# Adjusting the biaxial strain in the (001) plane to set the volume per atom of HfRh3 (Cu3Au type)

At which biaxial strain in the (001) plane does the volume per atom of HfRh3 (Cu3Au type) reach 14.65 Å³, within 0.03 Å³? We answer this with a series of r2SCAN+SOC calculations in the unnamed plane-wave code. Because the runs could be performed only at -3.6, -2.4, -1.2 and 0 %, the search for the wanted value is restricted to these settings.

A first calculation at 0 % gives 15.00 Å³. The value so far was too high. Because stretching a crystal usually gives it more volume, the next run used -2.4 %, which gave 14.64 Å³. The result falls within the tolerance, which ends the search after two runs.